Wanted is the share of Mo replaced by Ta at which the density of states near the Fermi level of WMo4 (C2/m) comes to 0.612 states/eV per atom, give or take 0.004 states/eV per atom. The answer comes from calculations with PBE in CP2K 2026.2. The geometries come from an earlier relaxation with r2SCAN. Results can be obtained at 0, 3.57, 6.25 and 12.5 % only.

The search starts at 6.25 %. The result is 0.543 states/eV per atom.
This is too low. One run does not show which way to go, so a second run follows at 12.5 %. It gives 0.530 states/eV per atom.
The last step went the wrong way. The next run is on the other side, at 0 %. It gives 0.613 states/eV per atom.
This matches the target of 0.612 states/eV per atom within the tolerance. The search stops here.
For exactly 0.612 states/eV per atom, interpolation between the runs gives about 0.09 %.